The question here is which of 14 crystals of four elements has a band gap of 1.4 eV, to within 0.1 eV. I calculated the band gap of the candidates one after another with HSE06@PBE, using GPAW 26.7.0. The structures used here had been relaxed with PBE in advance. The following table lists the mean atomic mass, already known for every candidate.

| candidate | structure | mean atomic mass (u) |
|---|---|---|
| KSbN2O8 | R-3 | 26.4 |
| Na6IBrO2 | P4/mmm | 37.7 |
| SrCaTeS | R3m | 71.8 |
| KIn2MoF6 | Fm-3m | 47.9 |
| GaInAsP | P3m1 | 72.6 |
| MgCdSn3Se5 | Cm | 88.8 |
| Al2Ga3InP6 | Cm | 47.0 |
| ZnCdHgS3 | P3m1 | 79.1 |
| MgZn2Sn3O6 | P3m1 | 50.6 |
| AlGa3As2P2 | I2_12_12_1 | 56.0 |
| LuBi2ClO4 | P4/mmm | 86.5 |
| LiNb2HO6 | R3 | 29.0 |
| Sb2As2Te5Se | Pm | 111.0 |
| Cd5Te2Se2S | Cm | 100.7 |

For crystals of four elements, previous results indicate that the band gap is mostly smaller when the mean atomic mass is higher. This guided my selection.

The first candidate was AlGa3As2P2, for which I obtained a band gap of 1.9 eV. That is too high. Moving to a higher mean atomic mass, I calculated SrCaTeS, whose mean atomic mass is 71.8 u, and found 2.4 eV. The calculation for SrCaTeS departs from the rule of thumb, moving away from the target. Other factors besides the mean atomic mass evidently play a role. I proceeded with the search. With the result too high, I selected MgCdSn3Se5, which has a higher mean atomic mass of 88.8 u. It yielded 0.7 eV. A linear estimate from the last two results places the target near a mean atomic mass of 81.8 u. The nearest remaining candidate is ZnCdHgS3, with 79.1 u, which gave 1.4 eV. This agrees with 1.4 eV within the tolerance, so no further candidates needed to be examined.